Finding a crystal with a wanted mean nearest-neighbour distance among crystals that contain indium

I searched 11 crystals that contain indium for a mean nearest-neighbour distance of 2.8909 Å, allowing 0.0200 Å. The calculations were made with PET-MAD-S 1.6 in UPET, one candidate after another.

The known values of mean atomic mass for the candidates are these:

| candidate | mean atomic mass (u) |
|---|---|
| AlGaIn2P4 (Pmm2) | 56.3 |
| Al2In2As3P (Pm) | 67.4 |
| In4AsPN2 (P-42m) | 74.1 |
| GaIn3As4 (Cm) | 89.2 |
| CsRbInAgCl6 (F-43m) | 65.4 |
| AlIn3P2N2 (Ima2) | 57.7 |
| InCuAg5Sn (Pmm2) | 104.6 |
| Ga5InAs6 (Cm) | 76.1 |
| AlIn2Sb2As (C2/m) | 95.8 |
| Al2In8SbAs3P6 (Pm) | 75.2 |
| In3SbP2 (C222_1) | 88.0 |

Among crystals that contain indium, a higher mean atomic mass has mostly gone together with a larger mean nearest-neighbour distance in earlier results, and this guided the search.

For Al2In2As3P, the first candidate, the result was 2.4694 Å. To bring the value up, the next crystal needed a higher mean atomic mass. I took AlIn2Sb2As, with 95.8 u, and the result was 2.7175 Å. As the value was too low, I moved to InCuAg5Sn, whose mean atomic mass of 104.6 u is higher. It gave 2.8796 Å. That result identifies the crystal I was looking for, and no further candidates were examined.